# A worked search: formation energy across crystals that contain aluminium

The task is to find which of 15 crystals that contain aluminium has a formation energy of -0.60 eV/atom, within 0.10 eV/atom. We shall calculate the formation energy with PBEsol in VASP, taking one candidate after another.

From earlier calculations we already know the volume per atom of each candidate:

| candidate | structure | volume per atom (Å³) |
|---|---|---|
| Al2AsCNO | R-3m | 11.365 |
| TaAlO4 | I4_1md | 10.335 |
| AlGaInSb2As | C2 | 28.551 |
| Al7Cu | P-6m2 | 15.572 |
| Sr5AlCd4 | P4/mmm | 31.038 |
| Mn2AlW | Heusler | 12.420 |
| AlCuAg2 | Cm | 14.816 |
| Al2CdCu | P-3m1 | 18.111 |
| AlGa2InSbAs3 | Pm | 25.469 |
| Al4Ni3Ag | P4/mmm | 12.749 |
| GaAlSb2 | R3m | 28.961 |
| YSc3AlN5 | Imm2 | 11.366 |
| Al2GaInO6 | R3 | 9.813 |
| Al4Ni2Ru2Mo | P3m1 | 15.354 |
| YAlO3 | I4/mcm | 9.988 |

In earlier results for crystals that contain aluminium, the volume per atom and the formation energy mostly rise together, with a larger volume per atom going with a higher formation energy. This tells us which candidate to pick.

We begin with Al4Ni2Ru2Mo, which gives a formation energy of -0.03 eV/atom. We are above the target, so we go to YSc3AlN5, whose volume per atom is smaller at 11.366 Å³. This gives -1.77 eV/atom. The last two results define a straight line that reaches the target at a volume per atom of about 14.048 Å³. AlCuAg2, with 14.816 Å³, is the closest of the remaining crystals, and it gives -0.06 eV/atom. A straight line through the last two results puts the target at a volume per atom of about 13.727 Å³. Of the crystals left, Al4Ni3Ag comes nearest, with 12.749 Å³, and it gives -0.54 eV/atom. This is within the tolerance, so this crystal is the one we were looking for.